### Finding the biaxial strain in its plane that gives MoTeS (single layer) a chosen mean nearest-neighbour distance

Our goal: tune the biaxial strain in its plane until the mean nearest-neighbour distance of MoTeS (single layer) comes to 2.5415 Å, to within 0.0020 Å. Each run is a PBE calculation done in VASP. The list of possible settings is short: -1.5, 0, +1.5 and +3 %. Nothing outside that list can be run.

We begin at 0 %, which gives 2.5307 Å. The result is too low. It helps to recall that stretching a crystal usually moves its atoms apart. Following that, we try +1.5 %, which gives 2.5420 Å. This result is close enough to the target of 2.5415 Å, which ends the search. An interpolation between the runs suggests that exactly 2.5415 Å is reached at about +1.43 %.